**Matching a target formation energy within a set of crystals that contain indium**

Among 10 crystals that contain indium, we look for one with a formation energy of −2.702 eV/atom, within 0.100 eV/atom, calculating the formation energy with PBEsol in VASP 6.6.1 for one candidate at a time.

Each candidate's mean nearest-neighbour distance is already available from earlier calculations, and we list these values here.

| candidate | structure | mean nearest-neighbour distance (Å) |
|---|---|---|
| Sc2GaInO6 | Cm | 1.997 |
| Li4In2CoCu | R3m | 2.634 |
| In2Co3Cu3Ag3Pd | P3m1 | 2.541 |
| In2NiAu4Sn | Pmm2 | 2.724 |
| GaIn2AsP2 | Cc | 2.434 |
| InCu2 | P6_3/mmc | 2.569 |
| Sc6AlIn3N10 | Pm | 2.209 |
| AlGa2In3As6 | P3m1 | 2.514 |
| In2BiAs | P-4m2 | 2.732 |
| Sc2Al3In3O12 | R3 | 1.956 |

Earlier work on crystals that contain indium shows that their mean nearest-neighbour distance and formation energy mostly rise together: a larger mean nearest-neighbour distance tends to mean a higher formation energy. This informs our choice. First in line is GaIn2AsP2. Its formation energy is −0.246 eV/atom. The result exceeds the target, which points to a smaller mean nearest-neighbour distance. We therefore take Sc2Al3In3O12 (1.956 Å) and obtain −2.645 eV/atom. The result falls within the tolerance, so this is the crystal the search was after.